At which biaxial strain in the (0001) plane does the minimum direct gap of Mo2SeS3 (P-3m1) reach 1.28 eV? We allow a tolerance of 0.02 eV and find the answer with LDA calculations in ABINIT 10.8.3. The atomic positions and cell shapes come from an earlier relaxation with PBE+D3(BJ). It helps to know from the start that runs are possible only at 0, +1, +2 and +3 % and at no setting in between.

The first run, at 0 %, gives 1.57 eV. With +1 %, the next run gives 1.46 eV. We chose this setting because the first run, made at one end of the range, gave a value that was too high, which leaves only the settings on one side. If we draw a straight line through the last two results, it meets the target at roughly +2.6 %. We take the closest available setting, +3 %, and get 1.27 eV. That result lies within the tolerance, and we can stop here. The search took three runs.

The following table gathers the runs we have just walked through, from first to last.

<table>
<tr><th>strain (%)</th><th>minimum direct gap (eV)</th></tr>
<tr><td>0</td><td>1.57</td></tr>
<tr><td>1</td><td>1.46</td></tr>
<tr><td>3</td><td>1.27</td></tr>
</table>